Aim: find which of 11 crystals of space group P-6m2 has an elastic constant C13 of 120.4 GPa, within 4.0 GPa. The elastic constant C13 is calculated with PBE in VASP, one candidate at a time.

For each candidate, earlier calculations provide the mean nearest-neighbour distance. These values are listed below.

```
candidate	mean nearest-neighbour distance (Å)
Cs3BrCl2	3.5731
La2CdP2Te	2.7358
Y2Te2S	2.9108
Y2Te2Se	2.9539
Rb3BrCl2	3.3878
Lu2GaInO6	2.0697
TaCdSe2	2.7107
CdPt2Sn	2.7701
Y2Te2O	2.7354
Ni2SeS	2.4283
Tl3Br2Cl	3.3295
```

Earlier results for crystals of space group P-6m2 show a trend. Those with a larger mean nearest-neighbour distance mostly have a lower elastic constant C13. This guides the choice of candidates.

The first candidate, Y2Te2S, gives 12.2 GPa.

Below the target. Next candidate: Lu2GaInO6, with a smaller mean nearest-neighbour distance of 2.0697 Å. Result: 118.3 GPa.

This crystal meets the target. The search is complete.